This section describes a search for the pressure that brings the lattice parameter a of BaZrAl2O6 (R32) to 5.32 Å, with a tolerance of 0.01 Å. All runs use SevenNet-l3i5 in SevenNet 0.13.0. Only the settings 0, 4, 8 and 12 GPa are available for runs.

The initial setting is 0 GPa, for which the calculation gives 5.39 Å. So far the result is too high. It is known that pressure usually shortens the lattice parameters. The search is therefore moved to 8 GPa, and 5.32 Å is obtained. The search therefore ends, the target of 5.32 Å having been reached within the tolerance after two runs.